The aim is to find the pressure that brings the change in volume per atom of Na2GeO3 (Cmc2_1) to -16.425 % within 1.000 %. We calculate this with PBEsol in GPAW 26.7.0. We compute this quantity only at 5, 10, 15 and 20 GPa.

Starting at 10 GPa, we obtain a value of -12.560 %. A second run at 15 GPa gives -16.790 %. It is needed because the first value is too high and one run does not show which way to move. The result meets the tolerance, and no further runs are needed. Interpolating between the runs places a value of exactly -16.425 % at about 14.57 GPa.